For Y2Sc2Al3N7 (R-3m), we seek the biaxial strain in the (0001) plane at which the volume per atom comes to 11.749 Å³ within 0.030 Å³, using PBE calculations in VASP. Calculations are available only at 0, +1.2, +2.4 and +3.6 %, so the answer must be chosen from these settings.

The first run, at +2.4 %, gives 11.546 Å³. The value so far is too low. Since stretching a crystal usually gives it more volume, the next run uses +3.6 %, which gives 11.761 Å³. This meets the target of 11.749 Å³ within the tolerance, and no further runs are needed.